I wanted to find the pressure at which CoAgGe2 (Pmn2_1) had a mean nearest-neighbour distance of 2.3939 Å, to within 0.0010 Å, and ran PBEsol calculations in the unnamed code to find it. Only the settings 0, 1.5, 3 and 4.5 GPa were available for runs, so I could not check anything in between.

The first run, at 0 GPa, gave 2.4087 Å. The result so far was too high, and pressure usually brings the atoms closer together. That pointed to 1.5 GPa as the next setting, which gave 2.4006 Å. A straight line through the last two runs reached the target at about 2.7 GPa. The nearest available setting was 3 GPa, which gave 2.3935 Å. Since that was close enough to 2.3939 Å, no further runs were needed.